For MnFe2Ni9 (P4/mmm), which biaxial strain in the (001) plane brings the volume per atom to 11.41 Å³, give or take 0.01 Å³? We find out by running MACE-MPA-0 in MACE 0.3.16. Keep in mind that the runs are limited to 0, +0.75, +1.5 and +2.25 %.

We start at 0 % and get 11.26 Å³.

So far the result is too low. We know that stretching a crystal usually gives it more volume. That points us to +1.5 %, and this run gives 11.41 Å³. This is within the tolerance, and no further runs are needed.